Target: a minimum optical phonon frequency of 209 cm⁻¹ ± 1 cm⁻¹ for FeNi (P4/mmm). The setting varied is strain along [001] under uniaxial stress, and each run is a PBEsol calculation in VASP 6.6.1. The available settings are limited to 0, +1, +2 and +3 %.

Starting at 0 %, the value obtained is 213 cm⁻¹.

The first run used a setting at one end of the available range, and its value was too high. Only settings on one side therefore remain, and the next is +2 %, which gives 205 cm⁻¹.

Drawing a straight line through the last two results puts the target near +1.0 %. At +1 %, the nearest setting available, the value is 209 cm⁻¹.

This meets the target within the tolerance, and the search finished after three runs.